For C (R-3m), the share of C replaced by N is adjusted until the calculated lattice parameter a lies within 0.0005 Å of 2.4628 Å. All runs use rev-vdW-DF2 in VASP 6.6.1. Only the settings 0, 2, 3.12 and 6.25 % can be computed.

The search begins at 3.12 %, where the value obtained is 2.4609 Å. Too low. With one point the direction is undetermined, so the next run is at 0 %: 2.4656 Å. From the last two runs a linear estimate gives about 1.9 %, so the next run is at 2 %, the nearest setting to it. It returns 2.4625 Å. The deviation from 2.4628 Å is within the tolerance. The search is complete after three runs.